What we set out to find was the strain along [11-20] under uniaxial stress that brought the band gap of Ge2As2Te5 (P-3m1) to 0.184 eV within 0.005 eV, using SCAN calculations in VASP. All the crystal structures had been relaxed beforehand with r2SCAN+rVV10, and those were the structures the calculations used. Only the settings -2.25, -1.5, -0.75 and 0 % are admissible for the calculations.

To begin with we ran at 0 %, and the result was 0.290 eV. That first run, at the outermost setting, gave a value that was too high. Nothing lay past it, so we went the other way to -1.5 %, and the result was 0.225 eV. A straight line through the last two runs reached the target at about -2.45 %. The nearest setting available was -2.25 %, and it gave 0.183 eV. This result was close enough to the target of 0.184 eV, and the search ended after three runs.